One at a time, 12 crystals that contain ruthenium are examined with vdW-DF in SIESTA 5.4.2 to find a crystal whose density of states near the Fermi level comes to 1.462 states/eV per atom, within 0.050 states/eV per atom. The geometries were not optimised in these calculations but taken from an earlier relaxation with PBEsol.

The table below gives the known mean atomic mass of every candidate.

| candidate | structure | mean atomic mass (u) |
|---|---|---|
| CoNi2PtRu4 | P4/mmm | 96.96 |
| Li3RuC4 | Immm | 21.24 |
| AlCoCuRu | P4mm | 62.63 |
| Mg3RuC4 | Immm | 27.75 |
| CoRu | CsCl type | 80.00 |
| CoNiRuSi6 | P3m1 | 43.02 |
| CoNiRu | P2_1/m | 72.90 |
| CoRu | R-3m | 80.00 |
| Sc3RuC4 | Immm | 35.50 |
| Ga3RuC4 | Immm | 44.79 |
| RuOsB4 | Pmm2 | 55.76 |
| PtRu2 | P-62m | 132.41 |

For crystals that contain ruthenium, earlier work suggests a general tendency: where the mean atomic mass is higher, the density of states near the Fermi level is mostly higher as well. The search makes use of this.

The first calculation, for CoRu (CsCl type), yields 1.719 states/eV per atom.

The result exceeds the target, and the search turns to a lower mean atomic mass. The choice is AlCoCuRu, at 62.63 u, which yields 1.227 states/eV per atom.

Linear estimation gives a mean atomic mass of about 70.93 u for the target. Among the candidates left, CoNiRu lies nearest at 72.90 u, and its result is 1.462 states/eV per atom.

This crystal fulfils the requirement, and no further candidates need to be examined.